Target: a Young's modulus of 46.24 GPa, within 6.00 GPa, among 15 crystals of four elements. Candidates are run one by one with PET-OMat-S in UPET 0.3.1. The table lists the volume per atom of every candidate, taken from earlier calculations.

| candidate | structure | volume per atom (Å³) |
|---|---|---|
| Mn2FeNi12Pd | Pmmm | 11.4 |
| AlGa2BSb4 | R3m | 27.1 |
| Ti2NiIrGe2 | Pmn2_1 | 14.8 |
| Ge3TeSeS | P3m1 | 24.4 |
| CrAlInCu | P4mm | 15.4 |
| Ba3CaMn4O12 | P-3m1 | 13.0 |
| ScZrMnCo | P4mm | 16.0 |
| ZrNb2IrSi4 | Pm | 15.7 |
| Ca4Sc2Mn2O11 | P4/mmm | 12.4 |
| HfSiGe4N8 | C2/m | 10.5 |
| TaVP2O10 | Cm | 13.0 |
| Si6Ge7Sn2C | P3m1 | 22.2 |
| Al3Co4SiGe4 | I-42m | 14.8 |
| TaAlSiC | R3m | 13.4 |
| SrGaNO2 | P4/mmm | 12.9 |

Earlier results show a pattern for crystals of four elements. Those with a larger volume per atom mostly have a lower Young's modulus, which guides the next pick. Calculated first, TaVP2O10 has a Young's modulus of 81.44 GPa. That is too high, so a crystal with a larger volume per atom is next: CrAlInCu, at 15.4 Å³. It gives 123.88 GPa. Against the rule of thumb, CrAlInCu moved the result away from the target, so volume per atom alone does not decide. The search continues. Since the result is too high, we moved to a larger volume per atom and calculated Si6Ge7Sn2C (22.2 Å³), obtaining 80.83 GPa. Above the target. A larger volume per atom is tried with Ge3TeSeS (24.4 Å³), which gives 48.43 GPa. This crystal is the one looked for, found after four runs.